Runs with PBE+D3(BJ) in the unnamed plane-wave code are used to find the strain along [001] under uniaxial stress that brings the volume per atom of ZrPtS4 (P2/m) to 19.931 Å³, within 0.020 Å³. The choice is limited to 0, +1, +2 and +3 %, since runs are possible only there.

The first run, at 0 %, gives 19.722 Å³. So far the result is too low, and stretching a crystal usually gives it more volume. The search therefore continues with +2 %, giving 19.934 Å³. This meets the target of 19.931 Å³ within the tolerance after two runs. Between the runs, exactly 19.931 Å³ corresponds to about +1.97 %.